# Locating the share of S replaced by Se at which PtSnS4 (single layer) attains a target lattice parameter b

Calculations with PET-OMAD-S, performed in UPET, are used to determine the share of S replaced by Se at which the lattice parameter b of PtSnS4 (single layer) equals 6.26 Å to within 0.02 Å. Calculations are available only at the following settings: 0, 37.5, 62.5, 75 and 100 %.

The search begins at 62.5 %, where the result is 6.36 Å. This is above the target, and a single run does not show in which direction to move. A second run is therefore made at 0 %, giving 6.21 Å. A linear estimate from the last two runs places the target near 21 %. The closest setting available is 37.5 %, which yields 6.29 Å. Although 6.26 Å lies between the results for 0 % and 37.5 %, which are adjacent among the available settings, neither result falls within the tolerance. Of the two, 37.5 % comes closest, with 6.29 Å. Interpolating linearly gives an estimate of about 23 %.